Calculations with LDA in PySCF, performed for one candidate at a time, were used to find which of 9 films with (11-20) faces has an ionisation energy of 6.102 eV, within 0.050 eV. The crystal structures used here had previously been relaxed with PBEsol. Earlier calculations provide the band gap for every candidate, as given below.

```
candidate          crystal structure             film  band gap (eV)
Cd2SeS(11-20)                   P3m1            6.3 Å           1.83
Hg5Se4S(11-20)                   R3m            8.6 Å           0.53
CdS(11-20)                 NiAs type           11.5 Å           0.96
SnPb4Te4Se(11-20)                R3m            9.1 Å           0.70
SnPbTeSe(11-20)                  R3m            6.6 Å           0.33
AlIn4P5(11-20)                   R3m            4.1 Å           1.80
In2CS(11-20)                    P3m1            7.6 Å           0.45
CdHgTeS(11-20)                   R3m            6.6 Å           0.97
Si2GeSn(11-20)                   R3m  6.1 Å, H-capped           1.42
```

For films with (11-20) faces, earlier results indicate that the ionisation energy is mostly higher where the band gap is larger. This served as a guide in the search.

With CdHgTeS(11-20) as the first candidate, the ionisation energy is 5.428 eV.

Being too low, the value calls for a larger band gap. For AlIn4P5(11-20), with 1.80 eV, the result is 5.719 eV.

With the value below the target, we turned to Cd2SeS(11-20), whose band gap is larger at 1.83 eV, giving 6.072 eV.

Since its value matches the target of 6.102 eV within the tolerance, this crystal is the one that was looked for.